We seek the share of Al replaced by In at which Al2O3 (R-3c) has a lattice parameter a of 5.15 Å (tolerance 0.04 Å). The lattice parameter a is calculated with PBEsol, using VASP. The runs are restricted to 0, 25, 50, 75 and 100 %, and no other settings are available.

A first calculation at 25 % yields 4.96 Å. The value is below the target. With a single run the direction is unknown, so we try 75 %, which gives 5.34 Å. A linear estimate from the last two runs puts the target near 50 %. We take the closest setting, 50 %, and obtain 5.15 Å. This is within the tolerance of the target, so the search ends here.